# Looking through crystals of space group P6_3/mmc that contain sulfur for the right band gap

Here is the search for a band gap of 1.08 eV, within 0.04 eV, among 8 crystals of space group P6_3/mmc that contain sulfur. Each candidate was calculated in turn with r2SCAN+rVV10 in VASP 6.6.1. Before these calculations, I relaxed the structures with r2SCAN+D3(BJ). Each candidate's mean atomic mass was known in advance:

```
candidate  mean atomic mass (u)
MoS2                         53
VS2                          38
InS                          73
SnS2                         61
TiS2                         37
NbS2                         52
WS2                          83
TaS2                         82
```

To choose, I relied on what earlier results show for crystals of space group P6_3/mmc that contain sulfur: where the mean atomic mass is higher, the band gap is mostly larger too.

I started with SnS2, which gave 0.43 eV. With the result too low, TaS2 came next because of its higher mean atomic mass (82 u). It gave 0.00 eV. With TaS2, the value went the wrong way despite the rule of thumb. The mean atomic mass evidently isn't the whole story. Since the result was too low, I moved to a crystal with a higher mean atomic mass, WS2 (83 u), and got 1.10 eV. This one fits, and the search ended after three runs.